# Which of the crystals that contain indium has the wanted mean nearest-neighbour distance

Among 14 crystals that contain indium, we look for one with a mean nearest-neighbour distance within 0.030 Å of 2.865 Å. Calculations with r2SCAN+D3(BJ) in the unnamed code are run for one candidate at a time.

For all candidates, the mean atomic mass is known in advance:

| candidate | structure | mean atomic mass (u) |
|---|---|---|
| InAgSe2 | I-42d | 95 |
| LiIn2AgS4 | I-4 | 59 |
| In2S3 | Cmc2_1 | 65 |
| In2Te3 | Cmc2_1 | 122 |
| ScInO3 | R-3c | 42 |
| InAgS2 | I-42d | 72 |
| GaInS3 | R-3 | 56 |
| In2AuSn2 | C222 | 133 |
| InB5PN5 | P3m1 | 22 |
| Ga3InSe4 | P3m1 | 80 |
| Ti3InN2 | P6_3/mmc | 48 |
| InPSe2S2 | C2 | 61 |
| InCuSe2 | I-42d | 84 |
| GaInTe2 | P6_3mc | 110 |

For crystals that contain indium, earlier results show that mean atomic mass and mean nearest-neighbour distance mostly rise together: a higher mean atomic mass usually means a larger mean nearest-neighbour distance. The choice follows from this. For the first candidate, ScInO3, the calculation gives 2.048 Å. Too low. A higher mean atomic mass should help, so the next candidate is In2Te3, with a mean atomic mass of 122 u. It gives 2.813 Å. A linear estimate based on the last two results points to a mean atomic mass of about 127 u. We take In2AuSn2, whose mean atomic mass of 133 u is closest among those left, and get 2.850 Å. No further crystals need to be checked, since this one is within the tolerance of the target.